# A search of crystals of space group R-3 by mean nearest-neighbour distance

The goal is to find which of 11 crystals of space group R-3 has a mean nearest-neighbour distance of 2.3208 Å, within 0.0400 Å. The mean nearest-neighbour distance is calculated with PBE in VASP, one candidate at a time. For all candidates, the mean atomic mass is already available. The following table lists it.

```
candidate	mean atomic mass (u)
La3YO6	60
Mo6PbS8	69
La2AlGaO6	47
Sr3Au2	131
RbAsF6	34
HfMoH2O6	37
GaInSe3	84
LiCoPO4	23
Li8SnO6	18
HfSn3O8	55
CdCuC2O6	30
```

We use a trend to guide the search. For crystals of space group R-3, earlier results link a higher mean atomic mass to a larger mean nearest-neighbour distance in most cases. I started with RbAsF6. The calculation gives 1.9261 Å. The value lies below the target. A crystal with a higher mean atomic mass is therefore next. This is La3YO6, at 60 u. The result is 2.3201 Å. This crystal meets the target. No further candidates need to be checked.